Finding a crystal with a chosen surface energy among films with (110) faces

Among 12 films with (110) faces, I looked for one with a surface energy of 1.63 J/m², within 0.07 J/m². I calculated the surface energy with PET-OMAD-S+D3(BJ) in UPET, one candidate at a time. The table below lists the mean nearest-neighbour distance of each candidate, taken from earlier calculations.

| candidate | crystal structure | film | mean nearest-neighbour distance (Å) |
|---|---|---|---|
| CdTe(110) | zinc blende | 13.8 Å | 2.7534 |
| InN(110) | zinc blende | 8.8 Å | 2.1102 |
| NaBr(110) | rock salt | 12.6 Å | 2.8661 |
| GaN(110) | zinc blende | 9.5 Å | 1.8991 |
| YSc2N3(110) | I4/mmm | 4.6 Å | 2.1563 |
| BaTe(110) | rock salt | 14.7 Å | 3.3615 |
| AlN(110) | zinc blende | 9.3 Å | 1.8420 |
| TiO2(110) | rutile | 6.6 Å | 1.8411 |
| AlSb(110) | zinc blende | 10.9 Å | 2.6302 |
| GaAs(110) | zinc blende | 12.1 Å | 2.4209 |
| NaAgO(110) | I4/mmm | 6.6 Å | 2.1152 |
| TiSiO4(110) | Imm2 | 4.9 Å | 1.6584 |

In my earlier results for films with (110) faces, those with a larger mean nearest-neighbour distance mostly have a lower surface energy. I used this to guide the choice, but only within films with (110) faces. The first candidate was GaAs(110). Its surface energy came out as 0.94 J/m². That is too low, so I moved to a crystal with a smaller mean nearest-neighbour distance: AlN(110), at 1.8420 Å. It gave 2.85 J/m². From a linear estimate through the last two results, the target lies near a mean nearest-neighbour distance of 2.2118 Å. The closest remaining candidate is YSc2N3(110), at 2.1563 Å. It gave 1.65 J/m². This crystal is the one I was looking for, so the search ends here.